Below, the strain along [001] under uniaxial stress is varied for Ca4As2O (I4/mmm) until its band gap lies within 0.007 eV of 2.021 eV. The calculations were done in GPAW with HSE06@PBE. All crystal structures were first relaxed with PBEsol, and the calculations were then done on those structures. Calculations are available only at the following settings: -1, 0, +1 and +2 %.

The first run, at 0 %, gives 2.093 eV. The result is above the target. A single run does not tell us the direction, so a second one follows at +2 %, giving 2.166 eV. That moved away from the target, so we turn around and try −1 %, which gives 2.025 eV. Since this is within the tolerance, the search is complete.